## Matching the uniaxial stress of GaAgTe2 (I-42d) to a target by changing the strain along [110] under uniaxial stress

This section finds the strain along [110] under uniaxial stress that gives GaAgTe2 (I-42d) a uniaxial stress of 0.22 GPa. The tolerance is 0.05 GPa. HSE06 calculations in VASP are used. The choice of setting is limited to -1, -0.5, +0.5 and +1 %.

At -1 %, the first run gives -0.50 GPa. The current result is too low. It is known that more stretching needs more tensile stress. This points to +0.5 %, which gives 0.25 GPa. The target is met within the tolerance, and the search is complete. For exactly 0.22 GPa, interpolation between runs gives a setting of about +0.440 %.